The biaxial strain in the (0001) plane is sought at which CoRh (P3m1) has a volume per atom of 12.08 Å³, to within 0.04 Å³. The volume per atom is calculated with PBEsol using GPAW. Calculations are available only at the following settings: -2.4, -1.2, 0, +1.2 and +2.4 %.

Run 1 is made at 0 % and gives 12.26 Å³. It is known that stretching a crystal usually gives it more volume. As the value was too high, the search moved to -2.4 %, and the result was 11.85 Å³.

A straight line through the last two runs reaches the target at about -1.1 %. The nearest available setting is -1.2 %, which gives 12.06 Å³. The result agrees with the target of 12.08 Å³ within the tolerance, so no further runs were made.